**Finding the pressure that gives AlRu2Mo (Heusler) a chosen Fermi velocity**

Our goal: tune the pressure until the Fermi velocity of AlRu2Mo (Heusler) comes to 2.471 ×10⁵ m/s, to within 0.008 ×10⁵ m/s. Each run is a revPBE calculation done in GPAW. The list of possible settings is short: 0, 3, 6 and 9 GPa. Nothing outside that list can be run.

We begin at 0 GPa, which gives 2.319 ×10⁵ m/s. Starting at the edge of the available settings gave a value below what we want. Nothing lies past that edge, so the search can only continue inward, with 3 GPa. That run gives 2.372 ×10⁵ m/s. A straight line through the last two runs reaches the target at about 8.6 GPa. The nearest setting we can use is 9 GPa, and it gives 2.476 ×10⁵ m/s. That is within the tolerance of the target, so the search ends here.